The task is to find, among 9 films that contain silicon, one with a minimum direct gap of 3.37 eV within 0.08 eV. The minimum direct gap is calculated with PBE in VASP 6.6.1, candidate by candidate.

Earlier calculations give the following mean nearest-neighbour distance for the candidates:

| candidate | crystal structure | film | mean nearest-neighbour distance (Å) |
|---|---|---|---|
| SiSe2(110) | I-42d | 6.3 Å | 2.21 |
| Si2SnC3(100) | Imm2 | 6.5 Å | 1.87 |
| MgSiO3(11-20) | R-3 | 7.2 Å | 1.78 |
| BaSiN2(001) | Cmce | 3.8 Å | 1.90 |
| MgSiN2(010) | Pna2_1 | 6.5 Å | 1.78 |
| Al2Ga2SiO8(001) | C2/m | 22.5 Å | 1.82 |
| Si2GeSnC2(010) | Cm | 3.5 Å | 1.94 |
| Y2Si2O7(110) | C2/m | 10.8 Å | 1.75 |
| Si2N2O(010) | Cmc2_1 | 11.1 Å | 1.66 |

In earlier results for films that contain silicon, the minimum direct gap is mostly smaller where the mean nearest-neighbour distance is larger. This is used to pick candidates.

Run 1, Y2Si2O7(110): 4.22 eV. Above target. The next candidate, Si2SnC3(100), has a larger mean nearest-neighbour distance of 1.87 Å and gives 0.79 eV. Below target. The next candidate, MgSiO3(11-20), has a smaller mean nearest-neighbour distance of 1.78 Å and gives 3.35 eV. With the target, 3.37 eV, met, this is the crystal sought. The search ends after three runs.